**Screening crystals that contain carbon for a set value of bulk modulus**

Using LDA in SIESTA, we calculate the bulk modulus of 12 crystals that contain carbon one by one until one reaches 267.6 GPa within 5.0 GPa.

Earlier calculations have already provided the formation energy of every candidate:

```
candidate	structure	formation energy (eV/atom)
MoSiC2	P-4m2	0.414
HfC	rock salt	-1.089
Hf3AlC	Pm-3m	-0.541
SiC	P6_3mc	-0.282
Zr2CN	P4/mmm	-1.748
Zr3CN	R3c	-1.343
In2CN	R-3m	0.671
ZrSiC2	P-6m2	0.451
ZrTaC2	P4/mmm	-0.856
Sc2CN	R-3m	-1.419
SiPbC2	R3m	0.863
Zr2PC	P4/mmm	-0.989
```

For crystals that contain carbon, earlier results link a higher formation energy mostly to a lower bulk modulus. The next candidate is chosen accordingly. Starting with MoSiC2, we obtain a bulk modulus of 222.7 GPa. Below target. The next candidate, SiC, has a lower formation energy of −0.282 eV/atom and gives 226.6 GPa. This is too low, so next is a crystal with a lower formation energy: Zr2PC, with −0.989 eV/atom. It gives 188.1 GPa. Contrary to the rule of thumb, Zr2PC moved the result away from the target. Formation energy alone does not decide it, and we go on. Since the value is too low, we pick Zr2CN, whose formation energy is lower at −1.748 eV/atom. The result is 266.4 GPa. This crystal fits the target within tolerance, so the search stops here.